Zn3CdTeSe3 (Pmm2): finding the share of Se replaced by S that gives a chosen density

The task is to find the share of Se replaced by S that gives Zn3CdTeSe3 (Pmm2) a density of 4.65 g/cm³, to within 0.03 g/cm³. The density is calculated with PET-OMat-S in UPET 0.3.1. The settings open to calculation are 0, 33.3, 66.7, 83.3 and 100 %.

The search starts at 0 %, where the value is 5.25 g/cm³. With the first run at the edge of the range and its value too high, one side of the range is closed. The next run is at 66.7 %. Its value is 4.86 g/cm³. The target is still ahead. The next setting, 83.3 %, gives 4.75 g/cm³. By a linear estimate, the target lies at about 98 %. The closest setting we can use is 100 %, which gives 4.63 g/cm³. The result falls within the tolerance around the target. The search is complete after four runs.